### Screening crystals that contain vanadium by formation energy

The target is a formation energy of -0.794 eV/atom, with a tolerance of 0.070 eV/atom, among 12 crystals that contain vanadium. Each candidate is calculated separately with r2SCAN in the unnamed code.

Here is the mean nearest-neighbour distance of each candidate, taken from earlier calculations:

```
candidate	structure	mean nearest-neighbour distance (Å)
VCrNi8	P4/m	2.4513
HfV3Co4	Im-3m	2.5675
TaVCN	Cm	2.1379
VRh	CsCl type	2.6251
TaV2N3	R32	2.1004
Ta3VC2	P3m1	2.1422
VAgO3	Fd-3m	1.9900
Ti5VO10	Amm2	1.9263
NbVSe4	P2_1/c	2.5347
VCd3	I4/mmm	2.9756
TaV2MoGe2	P4mm	2.5642
ZrVSiC	P4/mmm	2.3505
```

The choice follows a trend seen in earlier results for crystals that contain vanadium: those with a larger mean nearest-neighbour distance mostly have a higher formation energy as well.

For VCrNi8, the first candidate, the result is -0.025 eV/atom.

The last result lies above the target. Going to a smaller mean nearest-neighbour distance, the choice is Ta3VC2 with 2.1422 Å, giving -0.660 eV/atom.

The straight line through the two most recent results crosses the target at a mean nearest-neighbour distance of about 2.0770 Å. TaV2N3, at 2.1004 Å, is the closest candidate left and gives -1.329 eV/atom.

Too low. The next candidate is TaVCN, whose mean nearest-neighbour distance is larger at 2.1379 Å, and it gives -0.750 eV/atom.

This is close enough to -0.794 eV/atom, and the search ends here after four runs.